Screening of crystals of three elements for a specified minimum direct gap

We require a crystal, from 12 crystals of three elements, whose minimum direct gap is 7.24 eV (tolerance 0.20 eV). Each candidate is calculated in turn with the unnamed code at the HSE06 level. Relaxed structures from r2SCAN served as the starting point for these calculations. The following table gives the known mean atomic mass for every candidate.

```
candidate,structure,mean atomic mass (u)
Sc2SnTe,I-42d,84.06
LiAlO2,I-42d,16.48
CuPN2,I-42d,30.63
LaYO3,P-3m1,55.16
LaBiO4,C2/c,68.65
LaNbO4,P-4m2,49.30
RbTaO3,cubic perovskite,62.88
CuInS2,I-42d,60.62
Si5SnN8,Pm,26.51
ScTlS2,P6_3/mmc,78.36
Zn3TeS2,P3m1,64.64
Li3TaO4,Pmn2_1,33.22
```

Among crystals of three elements, a higher mean atomic mass has generally gone with a smaller minimum direct gap in earlier results, and the search is steered accordingly. The first candidate is Sc2SnTe, with a minimum direct gap of 0.86 eV. The value falls short of the target. We therefore moved to LiAlO2, whose mean atomic mass is lower at 16.48 u, and obtained 7.15 eV. This is the crystal sought, and the search ends after two runs.